This section looks for the share of Hf replaced by Sn that gives ZrHf3O8 (I-42m) a band gap of 4.435 eV, allowing a tolerance of 0.100 eV. The calculations were carried out with revPBE in SIESTA 5.4.2. The crystal structures had already been relaxed with PBE before these calculations were done. For this part of the report, the only settings that could be modelled were 0, 33.3, 66.7 and 100 %.

Starting at 33.3 % gives a value of 3.617 eV. This is too low. One result is not enough to tell which way to move, so a second run was done at 100 %, and it gives 1.673 eV.

The last two runs, joined by a straight line, point to about 5 %. At 0 %, the closest setting to that, the value is 4.454 eV. Since this is within the tolerance, the search stopped at this point, having taken three runs.